One at a time, 12 crystals of space group Cm are calculated with MACE-MPA-0+D3(BJ) in MACE until one gives a Young's modulus of 118 GPa within 4 GPa.

For each candidate, the formation energy from earlier calculations is shown below.

| candidate | formation energy (eV/atom) |
|---|---|
| HfIn4Si2GeO14 | −2.3609 |
| Mg4ZnCdO6 | −2.3355 |
| Bi5SbTe4S5 | −0.3363 |
| LuAl3O6 | −3.3275 |
| Li4Sn2SO5 | −1.7791 |
| Sc3AlO6 | −3.5378 |
| WMo2Se3S3 | −0.8157 |
| Al6Sb5P | −0.1407 |
| W4Te3Se5 | −0.4004 |
| AlIn7N8 | −0.2154 |
| ZnBeHgTe3 | −0.2321 |
| Ba2ZrHf3Sn2O12 | −3.1466 |

Guided by earlier results for crystals of space group Cm, in which a higher formation energy mostly accompanies a lower Young's modulus, the search picks candidates accordingly.

For W4Te3Se5, the first candidate, the calculated Young's modulus is 91 GPa. Since the value is too low, Li4Sn2SO5 is tried next, having a lower formation energy of −1.7791 eV/atom. It yields 64 GPa. Against expectation, Li4Sn2SO5 moves the result away from the target, so more than formation energy is at work. The search proceeds. Next is LuAl3O6, whose formation energy of −3.3275 eV/atom is lower. Its result is 197 GPa. The linear estimate for formation energy is about −2.4078 eV/atom. Of the remaining candidates, HfIn4Si2GeO14 (−2.3609 eV/atom) is nearest and returns 120 GPa. Since this agrees with the target of 118 GPa, the search ends with this crystal.